### A target Young's modulus among crystals that contain titanium

Among 11 crystals that contain titanium, the aim is to find one whose Young's modulus equals 491.58 GPa to within 10.00 GPa. Candidates are calculated one after another with PET-OMAD-S in UPET 0.3.1.

The table below lists the mean nearest-neighbour distance of every candidate, taken from earlier calculations.

| candidate | structure | mean nearest-neighbour distance (Å) |
|---|---|---|
| ZrHfTi2Si2Ge2 | Pm | 2.56 |
| TiAlWC | P-6m2 | 2.27 |
| TiTa4Ru5 | P4/mmm | 2.69 |
| TiTaNb2C2 | P3m1 | 2.16 |
| TiSn3Te3SeS4 | Cm | 2.60 |
| Ti2Al5Mo | P4/mmm | 2.72 |
| Ti3NbGe4 | Pmmm | 2.60 |
| TiNbCN | P4/mmm | 2.17 |
| Zr2TiB6 | R-3m | 2.01 |
| Ti3W3Si4 | Amm2 | 2.46 |
| Hf2TiN3 | P-3m1 | 2.19 |

Within crystals that contain titanium, earlier results link a larger mean nearest-neighbour distance to a smaller value of Young's modulus in most cases. The candidates are chosen accordingly. The search starts with TiTa4Ru5, whose Young's modulus comes out as 204.50 GPa. This result is too low, so the next candidate has a smaller mean nearest-neighbour distance: TiTaNb2C2, with 2.16 Å. It gives 192.15 GPa. Against the rule of thumb, the result for TiTaNb2C2 lies further from the target. The mean nearest-neighbour distance alone does not determine the outcome, so the search proceeds. Because the result is too low, Zr2TiB6 is calculated next. Its mean nearest-neighbour distance of 2.01 Å is smaller, and it yields 485.38 GPa. The crystal therefore meets the requirement, and no further candidate is examined.